Here the task is to find which biaxial strain in the (001) plane gives Ba3ZrTi2O9 (P4/mmm) a band gap of 4.04 eV, within 0.01 eV, and PBEsol0 calculations in VASP 6.6.1 do the work. The geometries used here come from an earlier relaxation with PBEsol. We're limited here, because the only settings available for a run are -3.6, -2.4, -1.2 and 0 %.

First we try 0 %. That gives 3.95 eV. An extreme setting was tried first, and its value is too low. The search therefore moves to the remaining side, starting with -2.4 %, which yields 4.02 eV. A straight line through the last two runs reaches the target at about -3.1 %. The nearest setting we can use is -3.6 %, and it gives 4.05 eV. That result is within the tolerance, and the search ends.